Which of 9 crystals of space group Amm2 reaches a mean nearest-neighbour distance of 2.0175 Å, within 0.0100 Å, is settled by calculation. With MACE-MPA-0+D3(BJ) in MACE, the candidates are treated one at a time.

What we know in advance is the mean atomic mass of each candidate, shown in the table below.

| candidate | mean atomic mass (u) |
|---|---|
| Zr3HfO8 | 48.35 |
| Zn4SeS3 | 54.58 |
| KScHf2O6 | 53.70 |
| MgSnO2 | 43.75 |
| Al2InBN4 | 29.45 |
| KScTi2O6 | 27.58 |
| KScZr2O6 | 36.25 |
| Zr2HfTiS8 | 55.44 |
| Zr3TiO8 | 37.46 |

Within crystals of space group Amm2, earlier results show a higher mean atomic mass mostly paired with a larger mean nearest-neighbour distance, and this is what guides the choice here. We begin with Al2InBN4 and obtain 1.7171 Å. The result lies below the target. We therefore turn to a crystal with a higher mean atomic mass, namely MgSnO2 (43.75 u), and obtain 2.0912 Å. To bring the value down, we move to a lower mean atomic mass and take Zr3TiO8, at 37.46 u. The calculation gives 2.0143 Å. The result meets the target of 2.0175 Å within the tolerance, and this crystal is the one sought.